**Worked example: which of the crystals of space group P-3m1 has the wanted formation energy**

Our target is a formation energy of -1.0377 eV/atom, with a tolerance of 0.0700 eV/atom. The candidates are 14 crystals of space group P-3m1. We compute their formation energies one by one with LDA in Quantum ESPRESSO.

For all candidates, the mean atomic mass is known in advance. The values are as follows.

| candidate | mean atomic mass (u) |
|---|---|
| Sc3Ni2Pt | 74.56 |
| Na3Ta2SbO9 | 46.44 |
| NbAl | 59.94 |
| TaMo2 | 124.28 |
| SrGa2H2 | 45.82 |
| TiMoN2 | 42.96 |
| BaSrPt2As2 | 127.49 |
| NbMoN2 | 54.22 |
| HfMoN2 | 75.61 |
| Sc3NiPt2 | 97.29 |
| HfTi3AlN3 | 48.89 |
| IrRu | 146.64 |
| Sn3C | 92.04 |
| ZrMoN2 | 53.80 |

We can use a trend found in earlier results for crystals of space group P-3m1. In these crystals, the formation energy is mostly higher where the mean atomic mass is higher. That guides our choice. The first candidate is IrRu. Its formation energy comes out as -0.0225 eV/atom. The last result lies above the target. We pick Sc3NiPt2, since its mean atomic mass of 97.29 u is lower. Its result is -1.0136 eV/atom. This is within the tolerance. So this crystal is the one we were looking for.